The question is which shear strain between [1-100] and [0001] brings the band gap of Ga3AsP2 (P3m1) to 1.055 eV, within 0.030 eV. It is answered with PBEsol in VASP 6.6.1. Values are available at 0, +1.8, +3.6 and +5.4 %. Other settings have no entries.

At 0 %, the first run gives 1.187 eV. The first result, from an end setting, was too high. Settings on one side are all that is left. We try +1.8 % next. The result is 1.129 eV.

By a straight line through the last two points, the target lies at about +4.1 %. Nearest setting: +3.6 %. Result: 0.995 eV. No setting meets the target. +1.8 % and +3.6 % are neighbours, and the target of 1.055 eV lies between their results. Neither result is within the tolerance. The closest is +3.6 %, with 0.995 eV. A straight line between the two results reaches 1.055 eV at about +2.8 %.

Below is the full list of runs, in the order they were made.

| strain (%) | band gap (eV) |
|---|---|
| 0 | 1.187 |
| 1.8 | 1.129 |
| 3.6 | 0.995 |